Locating the strain along [010] under uniaxial stress at which ZrHfCr2W2 (Imm2) reaches a set mean nearest-neighbour distance

The task is to find the strain along [010] under uniaxial stress that puts the mean nearest-neighbour distance of ZrHfCr2W2 (Imm2) at 2.6980 Å, with a tolerance of 0.0010 Å. We calculate with PBEsol, using VASP 6.6.1. The available settings are -0.8, 0, +0.8 and +1.6 %. There are no runs at any other setting.

The first run is at -0.8 % and gives 2.7118 Å. We started at one end of the settings and landed too high. So the search continues on the only side left, with 0 %, giving 2.7060 Å.

A linear estimate from the last two runs gives about +1.10 %. The closest available setting is +0.8 %, and it gives 2.7003 Å. Closer, but not there yet. Further in the same direction, at +1.6 %, we get 2.6949 Å. So the target of 2.6980 Å is bracketed by the neighbours +0.8 % and +1.6 %, yet both fall outside the tolerance. That ends the search with no setting found. +0.8 % is closest, giving 2.7003 Å. On a straight line between the two, the target would sit at about +1.14 %.